The goal is an electron affinity of 3.752 eV, to within 0.060 eV, among 12 films with (11-20) faces. Candidates are calculated one after another with PBEsol in GPAW.

The candidates and their band gaps, as obtained in earlier calculations:

| candidate | crystal structure | film | band gap (eV) |
|---|---|---|---|
| PbHCl(11-20) | P6_3/mmc | 5.9 Å | 0.51 |
| ZnCdTe2(11-20) | R3m | 6.6 Å | 1.55 |
| Cd2TeSe(11-20) | R3m | 8.9 Å | 1.33 |
| VAlC2(11-20) | R3m | 9.8 Å | 0.76 |
| MgO(11-20) | wurtzite | 6.6 Å | 3.10 |
| CaBe2As2(11-20) | P-3m1 | 3.9 Å | 1.90 |
| MgCdSeS(11-20) | R3m | 4.2 Å | 2.61 |
| Si2Sn(11-20) | P3m1 | 8.2 Å, H-capped | 1.12 |
| InSb(11-20) | wurtzite | 6.9 Å | 0.65 |
| BaTiSe3(11-20) | P3m1 | 4.5 Å | 1.63 |
| Na2TaNbO6(11-20) | R-3 | 11.0 Å | 2.76 |
| AlN(11-20) | wurtzite | 4.7 Å | 2.09 |

Earlier results for films with (11-20) faces show that those with a larger band gap mostly have a smaller electron affinity. This guides the choice of candidates. First run: Cd2TeSe(11-20), giving 4.132 eV. Since that is too high, CaBe2As2(11-20), with a larger band gap of 1.90 eV, is next. Result: 2.644 eV. A straight line through the last two results gives a target band gap of about 1.48 eV. ZnCdTe2(11-20), at 1.55 eV, is the closest one left and yields 3.707 eV. That is the crystal sought. Search complete after three runs.